Dependence of the minimum direct gap of BaTiB2O6 (R-3) on strain along [0001] under uniaxial stress

Calculations with r2SCAN0 in VASP serve to find the strain along [0001] under uniaxial stress that brings the minimum direct gap of BaTiB2O6 (R-3) to 5.51 eV, to within 0.01 eV. Geometries come from a separate, earlier relaxation with PBEsol. Calculations are available only at 0, +1, +2 and +3 %, so the answer must be chosen from these settings.

The search begins at +2 % with a value of 5.47 eV. The value is too low so far, and the direction of change is not yet known, so +1 % is tried next. The result is 5.43 eV. The last two points, joined by a straight line, meet the target at roughly +3.0 %. The closest available setting is +3 %, with a result of 5.51 eV. The result is within the tolerance, which ends the search after three runs.